Target minimum direct gap for BaSrZr2O6 (P4/mmm): search over biaxial strain in the (001) plane

The aim is to find the biaxial strain in the (001) plane at which the minimum direct gap of BaSrZr2O6 (P4/mmm) reaches 3.311 eV, within 0.010 eV. This is determined by calculations with WC in SIESTA. The crystal structures had been relaxed beforehand with LDA. Runs can be performed at -4.5, -3, -1.5 and 0 %, and at no other setting.

The search starts at 0 %, with a result of 3.447 eV.

The first run used the extreme setting at one end of the available range, and its value was already too high. Only settings on one side of it could therefore bring the value down, and the next run used -3 %, which gave 3.317 eV. This meets the target within the tolerance. In total, two runs were needed.